I look among 8 crystals that contain cobalt for one with a bulk modulus of 188.10 GPa, within 6.00 GPa. Each candidate is calculated separately with rev-vdW-DF2 in VASP.

From earlier calculations I already know the volume per atom of every candidate:

<table>
<tr><th>candidate</th><th>volume per atom (Å³)</th></tr>
<tr><td>CoRu2Sn (Heusler)</td><td>14.5</td></tr>
<tr><td>CoI2 (CdI2 type)</td><td>26.7</td></tr>
<tr><td>CoBr2 (CdI2 type)</td><td>23.7</td></tr>
<tr><td>FeCoTe2 (P-4m2)</td><td>21.3</td></tr>
<tr><td>AlCo (CsCl type)</td><td>11.4</td></tr>
<tr><td>CoGe (CsCl type)</td><td>12.5</td></tr>
<tr><td>CoGe (P2_13)</td><td>12.4</td></tr>
<tr><td>CoCl2 (R-3m)</td><td>19.9</td></tr>
</table>

Earlier results for crystals that contain cobalt show that those with a larger volume per atom mostly have a lower bulk modulus. I use this to choose the next candidate.

For FeCoTe2, the first candidate, I get a bulk modulus of 39.37 GPa. I need a higher value, so I go to a crystal with a smaller volume per atom. For AlCo, with 11.4 Å³, I get 185.98 GPa. That fits 188.10 GPa within the tolerance, and the search ends after two runs.